Using VASP 6.6.1 with PW91, the density of states near the Fermi level is calculated for one of 9 crystals of space group P-6m2 after another, until one comes within 0.030 states/eV per atom of 0.597 states/eV per atom.

From earlier calculations, the candidates have the following values of mean nearest-neighbour distance.

| candidate | mean nearest-neighbour distance (Å) |
|---|---|
| MgCo4Ge | 2.40 |
| Na2NbZnO4 | 2.05 |
| Mn6PtIr | 2.43 |
| Ni4SiGe | 2.36 |
| Na2TaZnO4 | 2.04 |
| HfTaWC | 2.39 |
| KAgMo2C2 | 2.33 |
| Na2MnZnO4 | 1.96 |
| Na2VZnO4 | 1.96 |

Among crystals of space group P-6m2, a larger mean nearest-neighbour distance has mostly gone with a higher density of states near the Fermi level in earlier results. That is a useful guide for picking the next candidate. Starting with Na2TaZnO4, the calculation gives 0.131 states/eV per atom. That is below the target. Next comes Ni4SiGe, with a larger mean nearest-neighbour distance of 2.36 Å, and it gives 0.601 states/eV per atom. This crystal is within the tolerance, and the search is complete.